Tuning the volume per atom of HfSi3O8 (C2) by changing the strain along [001] under uniaxial stress

The task: find the strain along [001] under uniaxial stress at which HfSi3O8 (C2) has a volume per atom of 18.082 Å³, give or take 0.030 Å³. Calculations with PBE, run in VASP 6.6.1, will answer it. Keep in mind that runs can only be done at the following settings: -1.6, -0.8, 0, +0.8 and +1.6 %.

At −0.8 %, the first run comes out at 18.210 Å³. So far the value is too high. Since stretching a crystal usually gives it more volume, the next setting should lie on the side this points to, so we try −1.6 %. It gives 18.077 Å³. That is within the tolerance of the target, so the search is finished. By interpolating between the runs, we estimate that exactly 18.082 Å³ is reached at about −1.570 %.